SIESTA calculations with BLYP+D3 guide the search. The target is a volume per atom of 28.4 Å³ for ZnCdTeSe (Pmm2), within 0.1 Å³. We vary the biaxial strain in the (100) plane. Our data set gives results at -2.4, -1.6, -0.8 and 0 % only.

We begin with 0 %. This gives 29.1 Å³. Our current result is too high. Because stretching a crystal usually gives it more volume, we choose -0.8 % next. That run gives 28.9 Å³.

The linear estimate from the last two runs is about -2.80 %. The nearest setting we can use is -2.4 %. The result is 28.4 Å³. This is close enough. We end the search here.